How a crystal with a target transverse speed of sound is picked out from crystals of space group Pmmm

The question is which of 10 crystals of space group Pmmm has a transverse speed of sound of 1.5 km/s, within 0.1 km/s. It is answered by calculating the transverse speed of sound of the candidates one by one, with PET-OMAD-S in UPET 0.3.1. The table below gives the mean nearest-neighbour distance for each candidate, as obtained in earlier calculations.

```
candidate	mean nearest-neighbour distance (Å)
ScHfB4	2.034
ZrNbSi2	2.655
Ti2NbVSi4	2.534
CsGeI2Cl	3.013
ZrTaSi2	2.647
YSc2AlN4	2.170
Ti3VSi2Ge2	2.565
Hf2SiGeO8	1.926
AlGaCu	2.491
ZrVSi2	2.642
```

From earlier results it is known that, for crystals of space group Pmmm, the transverse speed of sound is mostly lower when the mean nearest-neighbour distance is larger. This rule, which is limited to crystals of space group Pmmm, is followed here.

1. A value of 2.3 km/s is obtained for Ti3VSi2Ge2, the first candidate.
2. A larger mean nearest-neighbour distance should bring the value down, so ZrNbSi2 is chosen, with 2.655 Å. Its result is 2.9 km/s.
3. For ZrNbSi2, the result moved away from the target rather than towards it. It can be seen that mean nearest-neighbour distance is not the only thing that matters. The search is therefore carried on. A larger mean nearest-neighbour distance should bring the value down, so CsGeI2Cl is chosen, with 3.013 Å. Its result is 1.5 km/s.

With this crystal the target is reached, so no further candidates need to be calculated.